The pressure required for a target lattice parameter a in MgGeAs2 (I-42d)

A series of MS-PBEl calculations with VASP was used to identify the pressure at which the lattice parameter a of MgGeAs2 (I-42d) comes to 5.89 Å, within 0.01 Å. Calculations are available only at the following settings: 0, 1.5, 3 and 4.5 GPa.

The first run, at 3 GPa, gives 5.92 Å.

Because pressure usually shortens the lattice parameters, a value that is too high indicates on which side the target lies. The next run was therefore made at 4.5 GPa and yielded 5.88 Å.

This agrees with the target of 5.89 Å within the tolerance, and the search ends after two runs.